At which biaxial strain in the (001) plane does the strain normal to the plane of YScGaN3 (Imm2) come to 0.99 %, within 0.20 %? We answer this with MACE-MPA-0+D3(BJ) calculations in MACE 0.3.16. Calculations are only available at the following settings: -3, -1.5, +1.5 and +3 %.

We start at +3 %, which gives -1.56 %. With the value too low at this point, the physics helps: a crystal that is stretched in a plane usually gets thinner across it. Following that, the next setting is +1.5 %, which gave -0.81 %.

From a straight line through the two latest points, the target should lie near -2.1 %. At -1.5 %, the nearest available setting, we get 0.90 %. That is inside the tolerance for a target of 0.99 %, so we stop after three runs.

The table below lists every run from this section in the order it was carried out.

| strain (%) | normal strain (%) |
|---|---|
| 3 | -1.56 |
| 1.5 | -0.81 |
| -1.5 | 0.90 |